Among 11 crystals that contain oxygen, one with a mean nearest-neighbour distance of 1.890 Å, within 0.020 Å, was sought. Each candidate was calculated in turn with PBE in VASP 6.6.1. Each candidate's mean atomic mass, known beforehand, is given in the table below.

```
candidate,mean atomic mass (u)
MgCdMo2O8 (P2),38
Na4B2O5 (C2/c),18
SiSb2O5 (Cmc2_1),44
AlAsO4 (P3_121),28
ScTaO4 (P-4m2),48
Sr2CaMoO6 (Fm-3m),41
GeSnBi2O7 (Imma),66
LaFePO (P4/nmm),60
Zn2CdO3 (P6_3mc),49
CrSeO6 (Pmma),28
La3LuO6 (Cm),69
```

Previous results for crystals that contain oxygen indicated that the mean nearest-neighbour distance mostly rose with the mean atomic mass, those with a higher mean atomic mass having a larger mean nearest-neighbour distance. The search followed this. The calculation for Zn2CdO3, taken first, gave 2.026 Å. Since the value exceeded the target, MgCdMo2O8, with its lower mean atomic mass of 38 u, was taken next, giving 1.885 Å. This was the crystal that was sought, and the search stopped after two runs.